### Screening crystals of the Cu3Au type that contain phosphorus for a target density

The aim is to find, among 11 crystals of the Cu3Au type that contain phosphorus, one with a density of 5.5 g/cm³, within 0.1 g/cm³. We calculate the density for one candidate at a time with PBE in VASP 6.6.1. For each candidate, the mean atomic mass is already available:

| candidate | mean atomic mass (u) |
|---|---|
| MoP3 | 47.22 |
| Ga3P | 60.04 |
| GaP3 | 40.66 |
| RbP3 | 44.60 |
| Si3P | 28.81 |
| ZrP3 | 46.04 |
| NdP3 | 59.29 |
| AlP3 | 29.98 |
| PTe3 | 103.44 |
| B3P | 15.85 |
| BP3 | 25.93 |

For crystals of the Cu3Au type that contain phosphorus, earlier results point to a rule: a higher mean atomic mass usually means a higher density. That guides the choice of candidates. The first candidate is ZrP3, with a density of 4.7 g/cm³. That is too low, so next comes a crystal with a higher mean atomic mass: Ga3P, at 60.04 u. It gives 5.4 g/cm³. That fits, so the search stops with this crystal.